For HfSe2 (CdI2 type) we search for the biaxial strain in the (0001) plane that gives a band gap of 0.558 eV within 0.010 eV. Each run is an optB88-vdW calculation in VASP. Calculations can be done at -1.5, 0, +1.5 and +3 %, and at no other setting.

Our first setting is 0 %. It gives 0.471 eV. Below target. To learn which way the value moves, we run at -1.5 % as well and obtain 0.258 eV. Since the last step took us further off, the next setting is +1.5 %, on the opposite side. It yields 0.529 eV. Since the last step fell short, the next setting is +3 %, beyond it. It yields 0.556 eV. This is close enough to the target of 0.558 eV, and the search stops after four runs.

All runs from the steps above are gathered here in order of execution.

```
strain (%)  band gap (eV)
0                   0.471
-1.5                0.258
1.5                 0.529
3                   0.556
```